# Finding the pressure that gives VFeSb (half-Heusler) a target density

For VFeSb (half-Heusler), the pressure is varied until the density reaches 8.581 g/cm³ within 0.020 g/cm³. Each run is an LDA calculation in CP2K 2026.2. No values are stored for settings other than 0, 2, 4, 6 and 8 GPa.

The first run, at 0 GPa, gives 8.257 g/cm³.
So far the result is too low, and pressure raises the density. This points to 4 GPa as the next setting. It gives 8.427 g/cm³.
A straight line through the last two runs reaches the target at about 7.6 GPa. The nearest available setting is 8 GPa, which gives 8.585 g/cm³.
With the target of 8.581 g/cm³ met within the tolerance, the search ends.